# Search among crystals that contain magnesium for a given minimum direct gap

Which of 15 crystals that contain magnesium has a minimum direct gap of 1.948 eV, within 0.200 eV? Candidates are calculated one at a time with r2SCAN in GPAW 26.7.0. Structure relaxation was done separately, with PBEsol.

The mean atomic mass of each candidate is already known:

\begin{tabular}{lr}
\hline
candidate & mean atomic mass (u) \\
\hline
Mg4SiSnO8 (F-43m) & 26.57 \\
MgSiN2 (I-42d) & 20.10 \\
MgZnSi2O6 (R3) & 24.18 \\
BaMgS2 (R-3m) & 56.44 \\
MgZrB2O6 (R-3) & 23.31 \\
MgCd3Se2S2 (P3m1) & 72.95 \\
Mg2SeS (R-3m) & 39.91 \\
Mg3Se2S (P3m1) & 43.82 \\
MgF2 (rutile) & 20.77 \\
MgCdSe2 (R3m) & 73.66 \\
MgTe3 (P-42\_1m) & 101.78 \\
MgSc2Ga2CdO8 (Pm) & 35.29 \\
MgZnSn2O6 (Pm) & 42.31 \\
Mg2Sn (antifluorite) & 55.77 \\
MgZnO2 (R-3m) & 30.42 \\
\hline
\end{tabular}

For crystals that contain magnesium, the minimum direct gap is mostly smaller where the mean atomic mass is higher, according to earlier results. The next candidate is chosen on this basis.

The search starts with Mg4SiSnO8, whose minimum direct gap comes out as 3.962 eV. Since the value is too high, the next candidate is Mg2Sn, whose mean atomic mass is higher (55.77 u). Result: 2.073 eV. With this crystal the target 1.948 eV is met, and the search ends after two runs.